Finding the biaxial strain in the (0001) plane at which SiO2 (P3_221) reaches a target minimum direct gap

Using the unnamed code with HSE06, we search for the biaxial strain in the (0001) plane that gives SiO2 (P3_221) a minimum direct gap of 7.58 eV, accepting any result within 0.01 eV of this value. All calculations start from crystal structures that had been relaxed beforehand with PBE. Within the present set of calculations, the setting can take only the values 0, +1, +2 and +3 %, and values in between are not accessible.

At 0 %, the starting point of the search, the result is 7.80 eV. With the first run placed at the outermost setting and its result above the target, every remaining candidate lies on one side. The next step is +2 %, and it gives 7.70 eV.

The last step went in the right direction but not far enough, so we continue further to +3 %, which gives 7.58 eV. With this value inside the tolerance, the search is complete after three runs.